The goal is the shear strain between [001] and [100] at which Bi2SeO2 (I4/mmm) has a mean nearest-neighbour distance of 2.5004 Å, to within 0.0010 Å. Each run uses PBEsol in VASP 6.6.1. Only 0, +0.75, +1.5 and +2.25 % are open to calculation.

We start at +2.25 % and get 2.4847 Å. The result is too low, and the first run sat at the edge of the range. So only one direction is left. Running +0.75 % gives 2.4978 Å. The value is still short of the target, though moving the right way. The next run, at 0 %, gives 2.5043 Å. The search ends without a match. The target, 2.5004 Å, lies between the results for 0 % and +0.75 %, and both miss the tolerance. Closest: +0.75 %, giving 2.4978 Å. Linear interpolation puts the target near +0.45 %.